I look for a band gap of 1.88 eV, within 0.10 eV, among 11 crystals that contain nitrogen. Each candidate is calculated separately with HSE06@PBE in GPAW 26.7.0. All structures had been relaxed with LDA first.

Each candidate with its known mean atomic mass:

```json
[
  {"candidate": "GaNO4", "structure": "P3_121", "mean atomic mass (u)": 24.62},
  {"candidate": "SiGe5N8", "structure": "Pm", "mean atomic mass (u)": 35.95},
  {"candidate": "KNO3", "structure": "Pnma", "mean atomic mass (u)": 20.22},
  {"candidate": "GaInN2", "structure": "Pmc2_1", "mean atomic mass (u)": 53.14},
  {"candidate": "B2PN", "structure": "Cm", "mean atomic mass (u)": 16.65},
  {"candidate": "Y2InN3", "structure": "P-3m1", "mean atomic mass (u)": 55.78},
  {"candidate": "Li2TaSbN4", "structure": "C2/m", "mean atomic mass (u)": 46.58},
  {"candidate": "HfSi2Ge3N8", "structure": "C2", "mean atomic mass (u)": 40.33},
  {"candidate": "HfSi2N4", "structure": "Pm", "mean atomic mass (u)": 41.53},
  {"candidate": "AlBN2", "structure": "P3m1", "mean atomic mass (u)": 16.45},
  {"candidate": "Mg2SiGeN4", "structure": "Pc", "mean atomic mass (u)": 25.67}
]
```

I rely on a trend seen in earlier results for crystals that contain nitrogen: a higher mean atomic mass usually means a smaller band gap.

I start with Mg2SiGeN4. Its band gap comes out at 4.98 eV. Too high. Moving to a higher mean atomic mass, the next choice is GaInN2 (53.14 u), which yields 1.69 eV. Too low a result was obtained, and the next candidate, Li2TaSbN4, was picked for its lower mean atomic mass of 46.58 u. Its result is 1.78 eV. This crystal meets the target. Done after three runs.